The aim is to determine the pressure for which CaMgCuO3 (Imm2) attains a lattice parameter b of 3.669 Å, within a tolerance of 0.004 Å. The calculations are carried out in Quantum ESPRESSO with PBEsol. Calculations are available only at the following settings: 0, 4, 8 and 12 GPa.

Starting at 0 GPa, the value obtained is 3.748 Å. So far the result is too high. It is known that pressure usually shortens the lattice parameters. The search therefore moves to 8 GPa, which yields 3.691 Å. A linear estimate based on the last two results places the target near 11.1 GPa. The closest setting that can be used is 12 GPa, and it yields 3.669 Å. The result is within the tolerance, so no further run is needed. In total, three runs were made.